This entry seeks, among 12 crystals of space group P3m1, one with a Fermi velocity of 3.57 ×10⁵ m/s, within 0.08 ×10⁵ m/s. The Fermi velocity is calculated for one candidate at a time with PBE in VASP. Each candidate's mean atomic mass, known beforehand, is given in the following table.

```
candidate  mean atomic mass (u)
Nb2PC                      57.2
FeNiPt                    103.2
MgSiAs2                    50.6
RuWN2                      78.2
GaCuSe2                    72.8
FeCuSeO                    53.6
FeCuTeO                    65.7
SiGeSn2                    84.5
FeCuSO                     41.9
ZnCuS2                     48.3
MnCuSe2                    69.1
TaMoN                      97.0
```

For crystals of space group P3m1, earlier results show that the Fermi velocity is mostly higher where the mean atomic mass is higher. This rule guides which candidate comes next. For FeNiPt, the first candidate, the calculation gives 3.93 ×10⁵ m/s. With the result too high, TaMoN is chosen for its lower mean atomic mass of 97.0 u. It returns 5.37 ×10⁵ m/s. Contrary to the rule of thumb, TaMoN lands further from the target. Other factors besides mean atomic mass play a part. Since the result exceeds the target, FeCuTeO follows, its mean atomic mass being lower at 65.7 u. The result is 2.68 ×10⁵ m/s. From a linear estimate the target lies near a mean atomic mass of 76.1 u. Among the candidates left, RuWN2 at 78.2 u is closest. It returns 3.53 ×10⁵ m/s. This crystal matches the target of 3.57 ×10⁵ m/s and is the one that was looked for. The search ends after four runs.